Biaxial strain in its plane as a means to set the band gap of SnP2S6 (single layer)

This section finds the biaxial strain in its plane at which SnP2S6 (single layer) has a band gap of 1.353 eV, within 0.003 eV. The runs use PBE in GPAW 26.7.0. Runs are available only at 0, +1, +2 and +4 %.

The search starts at +4 %. This gives 1.221 eV. The opening run used the extreme setting at one end. Its result was too low. So the search moves inward to +2 %. This gives 1.328 eV.

The result moved the right way, not far enough. The search goes on to 0 %, which gives 1.355 eV. That is within the tolerance, so no further run is needed. Between the runs, an interpolation gives +0.15 % as the setting for exactly 1.353 eV.